We looked for the share of Zn replaced by Cd at which the maximum zone-centre vibration frequency of ZnTe (zinc blende) comes to 173 cm⁻¹, allowing a tolerance of 2 cm⁻¹. Each run used LDA in VASP. Calculations are available only at the following settings: 0, 25, 50, 75 and 100 %.

A first calculation at 50 % yields 183 cm⁻¹.
The result lies above the target. To learn which way to move, a second run was made at 25 %, and it gives 184 cm⁻¹.
The last step went the wrong way, so the next run is at 75 %, on the other side. It gives 173 cm⁻¹.
The search is finished: the result lies within the tolerance, reached in three runs.